At which share of Ge replaced by Si does ZnGeO3 (R3c) have a density of 6.223 g/cm³, within 0.040 g/cm³? To be answered by MACE-MPA-0 calculations in MACE 0.3.16. Runs are available only at 0, 25, 75 and 100 %.

Start at 100 %. Result: 5.381 g/cm³. Result of the first run is below the target. That run already sat at the limit of the range, so the search can only move one way. 75 % gives 5.607 g/cm³. Estimate by straight line: 7 %. Next run at 0 %: 6.213 g/cm³. This is within the tolerance around the target of 6.223 g/cm³, so the search ends here after three runs.